### Finding the biaxial strain in the (100) plane that gives ZrGeO4 (Pmn2_1) a target effective hole mass

At what biaxial strain in the (100) plane does ZrGeO4 (Pmn2_1) reach an effective hole mass of 1.89 mₑ, to within 0.01 mₑ? Calculations with MS2 in VASP 6.6.1 can settle this. Only the following settings are available for the runs: -1.5, 0, +1.5 and +3 %.

The first run, at +3 %, gives 2.01 mₑ. Too high on the first try, and that try was already at one end of the range. So the remaining candidates all lie on one side, and the next run uses +1.5 %, giving 1.89 mₑ. The result is within the tolerance around the target, which ends the search after two runs.